Calculations with MACE-MPA-0 in MACE are run on 12 crystals of space group R3 in turn. The aim is a Young's modulus of 25.86 GPa. The tolerance is 6.00 GPa.

The table below gives the known volume per atom of each candidate. The values are taken from earlier calculations.

```
candidate      volume per atom (Å³)
CoNi2TeO6                    10.951
LuAl6GaO12                    9.438
Cu4SiGeSn2O12                10.451
GaIn3S6                      21.646
NaLiNbSbS6                   24.574
VAlNi2O6                      9.655
SrHfFe2O6                    12.291
BaSc2SnO6                    13.929
ScAl2InSe6                   23.086
LiTa2AgO6                    11.914
ScRuBi2O6                    13.520
Y2ScInO6                     13.690
```

In earlier results for crystals of space group R3, the volume per atom and the Young's modulus mostly move in opposite directions. Candidates with a larger volume per atom are therefore expected to have a lower Young's modulus. This guides the choice.

The search starts with Y2ScInO6. The result is 164.36 GPa.

The value is too high. NaLiNbSbS6 is calculated next, because its volume per atom of 24.574 Å³ is larger. The result is 28.44 GPa.

Its result matches the target of 25.86 GPa within the tolerance. This crystal is the one sought.